Question: which of 8 crystals of space group C2 that contain sulfur has a band gap of 1.494 eV, within 0.050 eV? The band gap is calculated with PBE0 in VASP, one candidate at a time. The crystal structures come from an earlier relaxation with r2SCAN.

For every candidate, the mean atomic mass is already known. It is listed below.

```
candidate,mean atomic mass (u)
Ga3InCd2S8,57.5
CdCu2SnSe2S2,72.5
CdHg5Te2Se2S2,132.7
GaIn3Cd2S8,64.0
ZnCu2SnSeS3,60.8
Cd2HgTeSeS,110.7
Cd4Hg2Te4SeS,122.7
HfSnSe2S2,86.5
```

For crystals of space group C2 that contain sulfur, earlier results indicate that the band gap is mostly smaller where the mean atomic mass is higher. The search uses this to decide which candidate to try. Starting with HfSnSe2S2 gives a band gap of 2.720 eV. Too high. Next is a crystal with a higher mean atomic mass, CdHg5Te2Se2S2 at 132.7 u. Result: 0.588 eV. A straight line through the last two results puts the target at a mean atomic mass of about 113.1 u. Of the candidates left, Cd2HgTeSeS comes nearest, with 110.7 u. It gives 1.521 eV. This is the crystal searched for. The search ends.